Candidates come from a set of 11 crystals of space group Cm, and PBEsol calculations in VASP 6.6.1 give the formation energy of each in turn until one reaches -0.689 eV/atom, within 0.080 eV/atom.

The table below collects the mean nearest-neighbour distance of the candidates from earlier calculations.

| candidate | mean nearest-neighbour distance (Å) |
|---|---|
| Al2In4As3P3 | 2.49 |
| NbV2RuO8 | 1.84 |
| MgZn2CdSeS3 | 2.38 |
| Si2SnPbC2 | 2.09 |
| Y2AlGaN4 | 1.99 |
| Al4Sb3As | 2.57 |
| MgVSbO6 | 1.85 |
| TaWO3 | 2.06 |
| GaIn5As6 | 2.58 |
| MgAl4GeN6 | 1.88 |
| MgZnSi2GeO8 | 1.72 |

Among crystals of space group Cm, a larger mean nearest-neighbour distance mostly goes with a higher formation energy, according to earlier results. The search uses this to choose among the candidates.

The first candidate is GaIn5As6, with a formation energy of -0.203 eV/atom. The result lies above the target. We move to a smaller mean nearest-neighbour distance and take MgZn2CdSeS3 (2.38 Å), which yields -0.856 eV/atom. From a straight line through the two latest points, the target lies at a mean nearest-neighbour distance of about 2.43 Å. Among the rest, Al2In4As3P3 with 2.49 Å is closest. It returns -0.284 eV/atom. This concludes the search with no crystal found. The data collected so far, together with the rule that steers the search, require mean nearest-neighbour distance between 2.38 Å and 2.49 Å for a crystal at -0.689 eV/atom. None of the remaining candidates meets this condition. The closest case is that of MgZn2CdSeS3, at -0.856 eV/atom, and the search stops after three runs.